# Choosing from crystals of space group Cmc2_1 by band gap on the k-point mesh

To find which of 14 crystals of space group Cmc2_1 comes within 0.1 eV of a band gap on the k-point mesh of 2.0 eV, I ran PBE+U in VASP 6.6.1 for one candidate at a time. A gap below 0.1 eV counts as zero. The formation energy for each candidate, from earlier calculations:

| candidate | formation energy (eV/atom) |
|---|---|
| Lu3MnO6 | -3.53 |
| Eu2ZnSiP | -0.60 |
| Mn2Ni3O7 | -1.34 |
| MnIn2O5 | -1.84 |
| Co2SiO5 | -1.89 |
| Mn3Al2InO9 | -2.32 |
| GdHo2AlO6 | -3.85 |
| BaCoF4 | -3.29 |
| Eu2ZnP2 | -0.97 |
| CaV2Cd2O7 | -2.28 |
| TaNbMn2O7 | -2.70 |
| CaSmCoO4 | -2.78 |
| SrMn4AlO7 | -2.31 |
| SrV2Ru2O9 | -1.99 |

Among crystals of space group Cmc2_1, a higher formation energy has mostly gone with a smaller band gap on the k-point mesh in earlier results. That guided the choice here.

The search begins with Mn2Ni3O7, whose band gap on the k-point mesh is 0.0 eV.

The result is below the target, so I took CaSmCoO4, with a lower formation energy of -2.78 eV/atom. It gives 1.2 eV.

A linear estimate through the last two results puts the formation energy at about -3.74 eV/atom. The nearest remaining crystal, GdHo2AlO6 at -3.85 eV/atom, gives 4.2 eV.

The linear estimate from the last two results is a formation energy of about -3.07 eV/atom. The closest remaining candidate is BaCoF4, at -3.29 eV/atom, giving 3.5 eV.

After four runs, I have stopped the search with nothing found. The results and the search rule put the formation energy of the wanted crystal between -3.29 eV/atom and -2.78 eV/atom, with 2.0 eV as the aim, but no candidate left untried lies in that interval. The closest was CaSmCoO4, with 1.2 eV.